Calculations with r2SCAN+D3(BJ)-ATM (unnamed code) were run on one candidate after the other to find which of 9 crystals of space group P-6m2 has a maximum zone-centre phonon frequency without LO shift of 423.84 cm⁻¹, with a tolerance of 10.00 cm⁻¹. The mean nearest-neighbour distance of each candidate, known from earlier calculations, is listed in the following table.

```
candidate    mean nearest-neighbour distance (Å)
WMoS4                                     2.4039
NbMoS4                                    2.4379
Al4B4As3PN4                               1.8437
TaNbN2                                    2.2022
WMoSe4                                    2.5286
TaMoS4                                    2.4351
WMoSe2S2                                  2.4662
NbWS4                                     2.4385
GaInS2                                    2.4293
```

Since, for crystals of space group P-6m2, a larger mean nearest-neighbour distance has mostly been found together with a lower maximum zone-centre phonon frequency without LO shift, this trend served as a guide for the choice. The search opens with TaMoS4, whose maximum zone-centre phonon frequency without LO shift comes out at 454.49 cm⁻¹. The value lies above the target. The search therefore moves to WMoSe2S2, whose mean nearest-neighbour distance of 2.4662 Å is larger, and obtains 428.97 cm⁻¹. The search thus ends with this crystal, which meets the target within the tolerance.